**Identifying, among crystals of two elements, a crystal with the required transverse speed of sound**

The question is which of 10 crystals of two elements has a transverse speed of sound of 9.47 km/s, to within 0.10 km/s. The transverse speed of sound is calculated for one candidate at a time with MACE at the MACE-MPA-0 level. The volume per atom of every candidate is already known from previous calculations. The values are as follows.

```
candidate            volume per atom (Å³)
HfNb3 (P2/m)                         19.2
In3Rh2 (P-3m1)                       19.9
CsHg2 (cubic Laves)                  38.8
HfAl3 (I4/mmm)                       16.9
NiPd (P4mm)                          13.3
ScN (P6_3/mmc)                       13.4
Co3Cu (Cu3Au type)                   11.2
BN (wurtzite)                         5.9
Co7Si4 (P-6m2)                       11.4
HfZn2 (cubic Laves)                  16.4
```

In earlier results for crystals of two elements, the volumes per atom and transverse speeds of sound have mostly moved in opposite directions, a larger volume per atom usually meaning a lower transverse speed of sound. The selection follows this pattern.

We begin with NiPd, which gives 2.58 km/s.

This is too low, so a crystal with a smaller volume per atom is taken next: BN, whose volume per atom is 5.9 Å³. It gives 9.48 km/s.

This crystal therefore meets the requirement, and the search is complete.